## Screening crystals of space group P2_1/m that contain nitrogen for a target band gap

We search 9 crystals of space group P2_1/m that contain nitrogen for a band gap of 2.79 eV. The tolerance is 0.20 eV. Candidates are calculated one after the other with r2SCAN in GPAW.

The mean atomic mass is known for every candidate. It is listed below.

```
candidate	mean atomic mass (u)
Si2PbN4	45.63
HfSi2N4	41.53
Nb4CN	66.27
Hf3CN2	95.92
Si2GeN4	26.40
TaNb2N3	68.13
Si2SnN4	32.99
Ge2SnN4	45.71
BaCSNCl	46.17
```

The choice follows a trend from earlier results for crystals of space group P2_1/m that contain nitrogen: where the mean atomic mass is higher, the band gap is mostly smaller.

The search begins with Nb4CN, which gives 0.00 eV. Below the target, the search moves to a lower mean atomic mass and takes Si2SnN4 (32.99 u). This gives 2.75 eV. This crystal matches the target of 2.79 eV. No further candidates are needed.